**Control of the Debye temperature of HfNiSn (half-Heusler) by share of Sn replaced by Ge**

At which share of Sn replaced by Ge does the Debye temperature of HfNiSn (half-Heusler) reach 344.04 K, within 1.00 K? We answer this with PET-OMAD-S calculations in UPET 0.3.1. Calculations are available only at 0, 25, 50, 75 and 100 %.

The first run, at 25 %, gives 328.02 K.

A second point is needed, as the value is too low and its trend unknown. At 0 %, it is 320.70 K.

From a straight line through the last two points, the target lies near 80 %. The run at 75 %, closest to it, yields 341.88 K.

The direction is right, the step too small. At 100 %, further on, the result is 344.49 K.

The result lies within tolerance, so the search stops after four runs.